At which biaxial strain in the (001) plane does the density of CeNiSi2 (Cmcm) reach 6.30 g/cm³, within 0.01 g/cm³? We answer this with PBE calculations in GPAW 26.7.0. We can only run the calculation at -3, -2, -1 and 0 %. No other settings are available.

At -3 %, the first run gives 6.47 g/cm³.

From physics we know that stretching a crystal usually lowers its density. The current value is too high, so we move to -2 %. The result is 6.38 g/cm³.

The linear estimate from the last two runs is about -1.1 %. The closest setting we can use is -1 %. There the result is 6.30 g/cm³.

That is within the tolerance, so the search stops here.